The task is to find, among 12 sheets that contain selenium, a crystal with an electron affinity of 4.210 eV, within 0.050 eV. Candidates are calculated one at a time with LDA in GPAW. Structural relaxation preceded these calculations and was carried out with r2SCAN+D3(BJ).

The band gap of each candidate is known from earlier calculations and is listed below.

```
candidate           form  band gap (eV)
Zr2HfSe6    single layer           0.48
GaSe            4 layers           1.06
Pt2SnSe4S2  single layer           1.61
ZrHf4Se10       2 layers           0.36
ZrSe3           2 layers           0.28
ZrHf2Se6        2 layers           0.33
Ga4TeSe3        2 layers           1.17
Hf3Se5S         2 layers           0.54
AlSe        single layer           1.48
BiSb3Se6    single layer           0.52
BiSbSe3         2 layers           0.34
GeSn2Se6    single layer           0.37
```

As a guide, earlier data on sheets that contain selenium show that the electron affinity is mostly smaller for those whose band gap is larger.

The search starts with Hf3Se5S, which gives 5.308 eV.

The value lies above the target, so AlSe, whose band gap is larger at 1.48 eV, is calculated next. It gives 3.808 eV.

Linear estimation from the last two results places the target near a band gap of 1.23 eV. The closest remaining candidate is Ga4TeSe3, at 1.17 eV, which gives 4.470 eV.

Outcome of the screening: no match. Expected range of band gap, from the results and the search rule: 1.17 eV to 1.48 eV. Untried candidates in that range: none. Closest computed value: 4.470 eV, for Ga4TeSe3.